The aim is to locate the thickness of a film with (0001) faces for which Ga2O3 (R-3c) has a minimum direct gap of 2.82 eV, accurate to 0.01 eV, and Quantum ESPRESSO calculations at the LDA level serve this purpose. The geometries entering these calculations stem from an earlier relaxation with PBEsol. It should be kept in mind that the available settings are limited to 6.7, 9, 11.2 and 13.4 Å.

At 6.7 Å, the initial calculation yields 3.17 eV. A value that is too high at the very end of the range leaves only the settings on one side to be tried, and the search accordingly moved to 11.2 Å, where the result was 2.84 eV. The previous step fell short, though in the correct direction, and a run at 13.4 Å beyond it gives 2.82 eV. As this result falls within the tolerance around the target of 2.82 eV, the search stopped at this point.